Task: find which of 10 crystals of space group P6_3mc has a density of 4.2 g/cm³, within 0.1 g/cm³. Density calculated one candidate at a time with optB88-vdW in CP2K 2026.2.

Table of candidates with mean atomic mass, known in advance:

| candidate | mean atomic mass (u) |
|---|---|
| CdS | 72 |
| GaInS2 | 62 |
| ZrTeSe | 99 |
| NbAlC2 | 36 |
| GaInSe2 | 86 |
| VAlC2 | 25 |
| MoTeSe | 101 |
| TaAlC2 | 58 |
| WTeSe | 130 |
| Si2GeC | 35 |

Among crystals of space group P6_3mc, those with a higher mean atomic mass have mostly had a higher density in earlier results, so the search uses mean atomic mass as a guide.

The first candidate, GaInSe2, gives 5.0 g/cm³.

Above target. The next candidate, GaInS2, has a lower mean atomic mass of 62 u and returns 4.2 g/cm³.

That meets the target of 4.2 g/cm³, so this crystal is the one looked for. Stopped after two runs.